### Finding the strain along [001] under uniaxial stress that gives In2AsP (P-4m2) a chosen volume per atom

For In2AsP (P-4m2), the strain along [001] under uniaxial stress is to be found at which the volume per atom comes to 26.321 Å³ ± 0.010 Å³. Each setting is calculated with LDA in CP2K 2026.2. Calculations are available only at the following settings: -2, -1, 0, +1 and +2 %.

The first run, at 0 %, gives 26.235 Å³. Because stretching a crystal usually gives it more volume, a result that is too low tells us which side to search next. The protocol takes +1 % and obtains 26.319 Å³. This value satisfies the tolerance, so the protocol stops at this point.